The aim is to find the biaxial strain in its plane at which GeSnSeS (single layer) has a band gap of 1.05 eV, within 0.02 eV. The band gap is calculated with PBEsol in FLEUR. The geometries were taken from an earlier relaxation with LDA. Calculations are available only at 0, +1, +2 and +4 %.

At +1 %, the first run yields 0.96 eV. This falls short of the target. A second run at 0 % is needed to find the direction, and it gives 0.87 eV. A straight line through the two latest runs meets the target at roughly +2.0 %. The next run is therefore at +2 %, the nearest available setting, giving 1.06 eV. With this result inside the tolerance, the search is complete after three runs.